Goal: among 9 crystals that contain hafnium, find one with a maximum zone-centre phonon frequency without LO shift of 427 cm⁻¹, within 30 cm⁻¹. Maximum zone-centre phonon frequency without LO shift is calculated one candidate at a time with SevenNet-0 in SevenNet 0.13.0. The table lists the known mean atomic mass of each candidate.

<table>
<tr><th>candidate</th><th>mean atomic mass (u)</th></tr>
<tr><td>HfCd2SiN4 (Pc)</td><td>61</td></tr>
<tr><td>Hf2TiVSi4 (Pm)</td><td>71</td></tr>
<tr><td>YZrHf2 (Pmm2)</td><td>134</td></tr>
<tr><td>Zr4Hf2P5C (P3m1)</td><td>74</td></tr>
<tr><td>KHf2BiO6 (Amm2)</td><td>70</td></tr>
<tr><td>Mg2HfTiO6 (Fm-3m)</td><td>37</td></tr>
<tr><td>Ca3ZrHf2O9 (P4/mmm)</td><td>47</td></tr>
<tr><td>Zr4HfSe10 (I4/m)</td><td>89</td></tr>
<tr><td>HfV3N4 (P4/mmm)</td><td>48</td></tr>
</table>

Earlier results for crystals that contain hafnium show that a higher mean atomic mass mostly comes with a lower maximum zone-centre phonon frequency without LO shift. This guides the choice of candidate.

Starting with KHf2BiO6, the maximum zone-centre phonon frequency without LO shift comes out as 731 cm⁻¹. This is too high, so a crystal with a higher mean atomic mass comes next: Zr4HfSe10, whose mean atomic mass is 89 u. It gives 188 cm⁻¹. Line through the last two results: mean atomic mass ≈ 81 u. Nearest candidate left is Zr4Hf2P5C at 74 u. It gives 427 cm⁻¹. That matches the target of 427 cm⁻¹, so this crystal is the answer. Search closed after three runs.